We need the biaxial strain in the (0001) plane that brings the Fermi velocity of Re (hcp) to 4.706 ×10⁵ m/s, within 0.070 ×10⁵ m/s. Runs are made with PBEsol in the unnamed code. We can run at -2.4, -1.2, 0, +1.2 and +2.4 % and at no other setting.

At 0 %, the first calculation gives 5.164 ×10⁵ m/s.

Too high. The direction is not yet known. A probe at −2.4 % gives 5.946 ×10⁵ m/s.

By a straight line through the last two results, the target lies at about +1.4 %. Closest setting: +1.2 %. It gives 4.747 ×10⁵ m/s.

That meets the target of 4.706 ×10⁵ m/s within the tolerance. No further runs are needed.